Suppose we need W2Mo2Si7Ge (P4mm) with a density of 8.537 g/cm³, within 0.030 g/cm³. Which biaxial strain in the (001) plane achieves this? Calculations with PET-OMat-S in UPET will tell. Calculations are available only at the following settings: -2.4, -1.2, 0, +1.2 and +2.4 %.

A first calculation at 0 % returns 8.290 g/cm³. So far the result is too low. We know that stretching a crystal usually lowers its density. Following that, the next run uses −1.2 % and yields 8.444 g/cm³. The linear estimate from the last two runs is about −1.9 %. Taking the nearest setting, −2.4 %, we find 8.594 g/cm³. The settings −2.4 % and −1.2 % are neighbours, and the target of 8.537 g/cm³ lies between their results, yet neither result is close enough. The nearer one is −2.4 %, with 8.594 g/cm³. A straight line between the two results reaches the target at about −1.9 %.